Calculations with PBEsol in GPAW serve to determine the strain along [100] under uniaxial stress at which TiSiGe (F222) reaches a transverse strain of 0.571 %, within 0.050 %. Calculations can be carried out only at the following settings: -3, -1.5, +1.5 and +3 %.

A first run at -1.5 % yields 0.262 %. At this stage the value is too low. Given that a crystal that is stretched in one direction usually shrinks across it, -3 % is the setting to try next, and it gives 0.545 %. The search is complete, since this value is within the tolerance.